The task is to find, among 10 crystals of space group P6_3mc that contain sulfur, one with an elastic constant C11 of 185.86 GPa, give or take 4.00 GPa. Each candidate is calculated in turn with PBE+D3(BJ) in VASP.

Previous work has computed the volume per atom for each candidate. The table collects these values.

```
candidate  volume per atom (Å³)
GaInS2                     23.8
Ga2SeS                     23.0
PtS2                       18.5
TiTeS                      22.3
In2SeS                     27.9
ZrS2                       22.1
ReTeS                      19.8
MoSeS                      18.4
TiS2                       18.5
MoTeS                      20.3
```

In earlier results for crystals of space group P6_3mc that contain sulfur, those with a larger volume per atom mostly had a lower elastic constant C11. This rule shapes which candidate comes next.

1. We start with GaInS2. The calculation gives 88.34 GPa.
2. This is below the target. A candidate with a smaller volume per atom should help, and PtS2 has one, at 18.5 Å³. Its result is 184.73 GPa.

This crystal is the one the search was looking for.